For Ti3NbSi2Ge2 (Pmmm), the question is which strain along [001] under uniaxial stress yields a mean nearest-neighbour distance of 2.5892 Å, within 0.0010 Å. The answer is sought through PBEsol calculations performed with CP2K. Only the settings -2, -1, 0, +1 and +2 % are accessible to the calculations.

The run at 0 % returns 2.6029 Å.

At this stage the result is too high. It is known that stretching a crystal usually moves its atoms apart. The search therefore moves to -2 %, where the value is 2.5892 Å.

This lies within the tolerance, and the search ends here.